## Searching crystals that contain molybdenum for a wanted formation energy

I looked for a crystal among 14 crystals that contain molybdenum whose formation energy is −2.3533 eV/atom, allowing 0.0900 eV/atom either way, using PBE in Quantum ESPRESSO 7.5 on one candidate at a time. I list the mean nearest-neighbour distance of each candidate here, as known from earlier calculations.

<table>
<tr><th>candidate</th><th>structure</th><th>mean nearest-neighbour distance (Å)</th></tr>
<tr><td>Mo2SiC</td><td>P-6m2</td><td>2.297</td></tr>
<tr><td>TiIn2MoO6</td><td>P4/mmm</td><td>2.114</td></tr>
<tr><td>Ta3CrMo2N6</td><td>C2/m</td><td>2.161</td></tr>
<tr><td>WMo2</td><td>Fmmm</td><td>2.738</td></tr>
<tr><td>Li2HfMoO6</td><td>C2</td><td>1.968</td></tr>
<tr><td>NiPtMo2</td><td>P2/m</td><td>2.671</td></tr>
<tr><td>Ga2Fe3Mo3C2</td><td>P-4m2</td><td>2.127</td></tr>
<tr><td>WMo</td><td>R-3m</td><td>2.723</td></tr>
<tr><td>TiNbAlMo</td><td>F-43m</td><td>2.776</td></tr>
<tr><td>Mg2WMoO8</td><td>C2</td><td>1.859</td></tr>
<tr><td>Ti4MoC5</td><td>R-3m</td><td>2.163</td></tr>
<tr><td>ZrHf2MoN4</td><td>P4mm</td><td>2.200</td></tr>
<tr><td>WMoSi2Ge2</td><td>Cmmm</td><td>2.644</td></tr>
<tr><td>FeNiPtMo</td><td>P4mm</td><td>2.604</td></tr>
</table>

Earlier results for crystals that contain molybdenum show that those with a larger mean nearest-neighbour distance mostly have a higher formation energy. I use this to guide the choice. The first candidate is FeNiPtMo, and its formation energy comes out as −0.1226 eV/atom. To bring the value down I go to a smaller mean nearest-neighbour distance: Mg2WMoO8 at 1.859 Å gives −2.3250 eV/atom. So this is the one, found after two runs.